## Tuning the film height of NiO2 (single layer) by biaxial strain in its plane

This search varies the biaxial strain in its plane for NiO2 (single layer). The target is a film height of 1.857 Å, give or take 0.005 Å. The calculations use PET-MAD-S 1.6 in UPET. We can run at -1.5, 0, +1.5 and +3 %. No other settings are possible.

The search begins with a run at 0 %, which gives 1.886 Å. This lies above the target. A second run at -1.5 % should show which way to go. It yields 1.920 Å. The last two runs, joined by a straight line, hit the target near +1.3 %. The closest available setting is +1.5 %, which gives 1.854 Å. This is within the tolerance of the target, 1.857 Å. The search ends here, after three runs.